The share of Ag replaced by Pd is sought at which Ag (fcc) has a volume per atom of 14.5 Å³, to within 0.1 Å³. The volume per atom is calculated with PBEsol using VASP. Runs can be performed at 0, 25, 50, 75 and 100 %, and at no other setting.

The search starts at 50 %, with a result of 15.5 Å³. Being too high, and with the direction not yet known from one run, the result calls for a second run at 0 %. This gives 16.6 Å³. Linear estimation from the last two runs places the target near 95 %. The closest available setting, 100 %, gives 14.5 Å³. The result agrees with the target of 14.5 Å³ within the tolerance, so no further runs were made.